Tuning the lattice parameter a of LiZnPS4 (I-4) by varying the pressure

Goal: the pressure at which LiZnPS4 (I-4) has a lattice parameter a of 5.77 Å, within 0.01 Å. Calculations with PET-OMat-S in UPET 0.3.1. The settings are limited to 0, 0.5, 1 and 2 GPa.

Run 1, at 0.5 GPa, gives 5.80 Å. Pressure usually shortens the lattice parameters. With the value too high, this points to 2 GPa, which gives 5.72 Å.

A straight line through the last two runs reaches the target near 1.06 GPa. The nearest available setting is 1 GPa, which gives 5.77 Å. This lies within tolerance. No further runs are needed.